### Finding the share of S replaced by Se at which Na2S (antifluorite) reaches the wanted electronic permittivity

At which share of S replaced by Se does the electronic permittivity of Na2S (antifluorite) come to 3.881, within 0.020? We answer this with PBEsol calculations in VASP 6.6.1. At present, runs can be done only at 0, 25, 50, 75 and 100 %.

The first run, at 50 %, gives 3.764. The value is too low. With one run the direction is unknown, so we try 0 %, which gives 3.552. A straight line through the last two results meets the target at about 78 %, so we run at the nearest available setting, 75 %, and get 3.868. The target, 3.881, is met within tolerance. Search complete.